Screening of crystals that contain tin for a target effective hole mass

The task is to find, among 13 crystals that contain tin, one with an effective hole mass of 1.56 mₑ within 0.06 mₑ. Candidates are calculated one by one with r2SCAN in VASP. The table gives the band gap of the candidates, known from earlier calculations.

```
candidate     structure  band gap (eV)
SiGe4SnC6            Cm           1.54
Mg4SiSnO8          P3m1           3.69
Si8GeSn3             C2           0.49
HfSiGeSnO8         Cmmm           2.70
Cs2Sn2BrCl5      I4/mmm           0.83
Si3SnO8            Immm           4.53
SnS                Cmcm           0.46
SiGeSn2O8          Immm           2.28
ZrSnPb2O6            Pm           3.03
Cs4SnPb3Br12      Im-3m           1.61
TiSnPb2O6          Pmm2           2.75
MgCdSnS3           P3m1           0.91
TiSnS4            P-4m2           0.64
```

Among crystals that contain tin, a larger band gap has mostly gone with a larger effective hole mass in earlier results, and the search uses this as a guide.

Starting with Si8GeSn3, the result is 0.16 mₑ. Too low, so the search moves to a larger band gap. The choice is SiGeSn2O8, with 2.28 eV, which gives 1.37 mₑ. Drawing a straight line through the last two results gives a band gap of about 2.56 eV. HfSiGeSnO8, with 2.70 eV, lies nearest and yields 1.55 mₑ. The result lies within the tolerance, so this crystal is the one sought. The search took three runs.